# Tuning the in-plane stress of TeO2 (P4_12_12) through the biaxial strain in the (100) plane

Using PBEsol in VASP 6.6.1, we look for the biaxial strain in the (100) plane that brings the in-plane stress of TeO2 (P4_12_12) to 1.11 GPa, within 0.20 GPa. Keep in mind, though, that runs are possible at -3, -1.5, +1.5 and +3 % and nowhere in between.

We start at +3 %, which gives 1.96 GPa.

The value so far is too high, and since more stretching needs more tensile stress, the next setting to try is −1.5 %, which gives −1.24 GPa.

A straight line through the last two runs reaches the target at about +1.8 %. The nearest setting we can use is +1.5 %, and it gives 1.06 GPa.

This lands close enough to 1.11 GPa, so we are done after three runs.

If you want the whole sequence at a glance, every run so far is in the table below, in the order it was made.

```
strain (%)  in-plane stress (GPa)
3                            1.96
−1.5                        −1.24
1.5                          1.06
```